## Search among crystals of two elements for a target density

This search looked among 11 crystals of two elements for one with a density of 10.1 g/cm³, within 0.4 g/cm³. Candidates were calculated one after another using revPBE in the unnamed plane-wave code. Known values of mean atomic mass for the candidates are listed below.

| candidate | mean atomic mass (u) |
|---|---|
| PbO2 (fluorite) | 80 |
| GaSb (I-4m2) | 96 |
| AlAs (zinc blende) | 51 |
| BiTe (R-3m) | 168 |
| WC (WC type) | 98 |
| MnS (zinc blende) | 43 |
| MgS (rock salt) | 28 |
| PbS (WC type) | 120 |
| TiCo (CsCl type) | 53 |
| CuAu (R-3m) | 130 |
| FeO (rock salt) | 36 |

The choice of the next candidate was guided by earlier results for crystals of two elements: in these, a higher mean atomic mass was mostly found together with a higher density. The first candidate was FeO, with a density of 5.8 g/cm³. The value fell short of the target, so the search moved to a higher mean atomic mass, taking PbO2 (80 u). It gave 9.8 g/cm³. This crystal satisfied the target within the tolerance, and no further candidates were checked.